### Screening crystals that contain molybdenum for a target formation energy

The aim is to find, among 15 crystals that contain molybdenum, one with a formation energy of -2.4519 eV/atom, to within 0.0700 eV/atom. The formation energy is calculated with r2SCAN in VASP, one candidate at a time. Earlier calculations supply the mean nearest-neighbour distance for the candidates, tabulated here.

| candidate | structure | mean nearest-neighbour distance (Å) |
|---|---|---|
| AgRu5WMo | Amm2 | 2.68 |
| Ti3Al2Mo3C4 | P3m1 | 2.22 |
| NbMo2N3 | P6_3/mmc | 2.19 |
| RuMoSi | half-Heusler | 2.50 |
| BeMoO4 | F-43m | 1.64 |
| TiTaNbMo3 | Cmm2 | 2.72 |
| MoO2 | Fd-3m | 2.04 |
| NbMoSiC | R3m | 2.27 |
| Ta2VMoC2 | P3m1 | 2.13 |
| Al3NiPtMo | Amm2 | 2.60 |
| Nb3Mo4 | C2/m | 2.75 |
| Al3Mo3Si2Ge | C2 | 2.58 |
| Ni6MoSn | Pmm2 | 2.50 |
| CoMoSi4 | R-3m | 2.33 |
| NbMoC2 | P4/mmm | 2.21 |

In crystals that contain molybdenum, as earlier results show, a higher formation energy mostly accompanies a larger mean nearest-neighbour distance. The search uses this as a guide.

1. The search starts with MoO2, which gives -1.6886 eV/atom.
2. Above target. Next is BeMoO4, whose mean nearest-neighbour distance is smaller, at 1.64 Å. It returns -2.4044 eV/atom.

The search ends with this crystal, which meets the target after two runs.